Finding the pressure that sets the basal-plane lattice thermal conductivity at 300 K of InGaZnO4 (R3m)

This search looks for the pressure at which the basal-plane lattice thermal conductivity at 300 K of InGaZnO4 (R3m) comes to 24.1 W/(m K), within 0.2 W/(m K). Each run uses PET-OMAD-S in UPET. Only the values 0, 2.5, 5 and 10 GPa can be sampled in the calculations.

At 10 GPa, the first run gives 25.2 W/(m K). Run one used the outermost setting, and the value came out too high. The remaining settings are all on one side. The search moved to 2.5 GPa. This run gave 22.5 W/(m K). A straight line through the last two runs reaches the target at about 6.9 GPa. The nearest available setting is 5 GPa, which gives 24.0 W/(m K). This meets the target of 24.1 W/(m K) within the tolerance. The search ends.